## Setting the volume per atom of SrAg2S2 (I4_1/amd) by means of strain along [110] under uniaxial stress

The volume per atom of SrAg2S2 (I4_1/amd) depends on the strain along [110] under uniaxial stress. The aim is a value of 24.39 Å³, within 0.02 Å³. The runs use HSE06 in the unnamed code. Calculations are available only at -2, -1, 0, +1 and +2 %.

At 0 %, the first run gives 24.30 Å³.
A result that is too low calls for a change of setting. The change is chosen because stretching a crystal usually gives it more volume. +2 % is taken next. It yields 24.51 Å³.
A linear estimate from the last two runs puts the target near +0.9 %. The closest setting that can be used is +1 %. The run there gives 24.40 Å³.
This value is close enough to the target. The search is complete.